This search varies the strain along [1-100] under uniaxial stress for GaInS2 (P-6m2) until its band gap comes within 0.01 eV of 1.97 eV. Each run uses HSE06@PBE in GPAW. Structure relaxation precedes these calculations and uses PBE+D3(BJ). Runs are possible only at -2.25, -1.5, -0.75 and 0 %.

The first run, at 0 %, gives 1.81 eV. The first run sits at an end of the available range, and its value is too low. This leaves settings on one side only. The next run uses −0.75 % and gives 1.87 eV.

A straight line through the last two runs reaches the target near −2.00 %. The nearest available setting is −2.25 %, which gives 1.96 eV. The result is close enough to the target of 1.97 eV. The search stops here.